Using HSE06@PBE in GPAW, I search for the biaxial strain in the (111) plane at which the band gap of ZnO (zinc blende) equals 2.36 eV, within 0.01 eV. The crystal structures used here had already been relaxed with PBEsol. For this question, I am limited to 0, +1.5, +3 and +4.5 %.

The first run, at 0 %, gives 2.44 eV.

Since I began at an extreme setting and the value was too high, every remaining candidate lies on one side of it. I therefore move to +1.5 % and obtain 2.36 eV. This is within the tolerance, so the search ends here.